**A search for a target mean nearest-neighbour distance of AlNi (CsCl type) by adjusting the shear strain between [110] and [001]**

At which shear strain between [110] and [001] does the mean nearest-neighbour distance of AlNi (CsCl type) come to 2.4367 Å, within 0.0030 Å? This is answered with calculations using EAM in LAMMPS. At settings other than 0, +1.5, +3 and +4.5 %, no runs could be done.

The search begins at 0 %, and the result there is 2.4526 Å.

With the first run at the limit of the range and its value too high, only the settings on the far side were left to try. +1.5 % came next and gave 2.4352 Å. This is within the tolerance, so the search ended after two runs.